A target band gap among crystals of space group R3

Our search covers 11 crystals of space group R3. The target is a band gap of 4.3 eV with a tolerance of 0.2 eV. Each step is one calculation with r2SCAN in GPAW. For every candidate, the mean nearest-neighbour distance is already known from earlier calculations. Here they are.

| candidate | mean nearest-neighbour distance (Å) |
|---|---|
| Pd4Se3S5 | 2.28 |
| LuYAl2O6 | 2.00 |
| ScGaIn2O6 | 2.03 |
| ScGa2InO6 | 1.98 |
| Al3Ga3WO12 | 1.89 |
| Co3NiSi4 | 2.31 |
| CsKSnH6O6 | 1.30 |
| Ta3Nb3GaPt | 2.64 |
| RuMo3Ge4 | 2.48 |
| YTiAl2O6 | 1.96 |
| Si4GeSn3 | 2.49 |

Earlier results for crystals of space group R3 show that those with a larger mean nearest-neighbour distance mostly have a smaller band gap. We use this to guide the choice.

We begin with ScGaIn2O6. Its band gap comes out as 3.1 eV.

We are below the target, so the next crystal should have a smaller mean nearest-neighbour distance. Al3Ga3WO12 fits, with 1.89 Å, and gives 3.5 eV.

The value is below the target. We therefore choose CsKSnH6O6, which has a smaller mean nearest-neighbour distance of 1.30 Å, and obtain 4.3 eV.

This is within the tolerance of the target, so this crystal is the one we were looking for.